Which strain along [100] under uniaxial stress gives Ge5Pb (C2/m) a density of 6.05 g/cm³, within 0.01 g/cm³? Runs with PET-MAD-S 1.6 in UPET 0.3.1 settle the question. Calculations are available only at the following settings: -1.5, 0, +1.5 and +3 %.

The search begins at 0 %, with a result of 6.09 g/cm³.

Because stretching a crystal usually lowers its density and the value so far is too high, +1.5 % is the setting to try next. It gives 6.05 g/cm³.

This is within the tolerance, which ends the search after two runs.